**Biaxial strain in the (0001) plane required for a target density in GeTe (R3m)**

At which biaxial strain in the (0001) plane does the density of GeTe (R3m) come to 6.62 g/cm³, within 0.01 g/cm³? Calculations with LDA in VASP are used to answer this. The available settings are limited to -2, -1, 0, +1 and +2 %.

The first run, at 0 %, gives 6.48 g/cm³. The value so far is too low. Since stretching a crystal usually lowers its density, the next setting is -2 %, which gives 6.62 g/cm³. With this result the target of 6.62 g/cm³ is met within the tolerance, after two runs in total.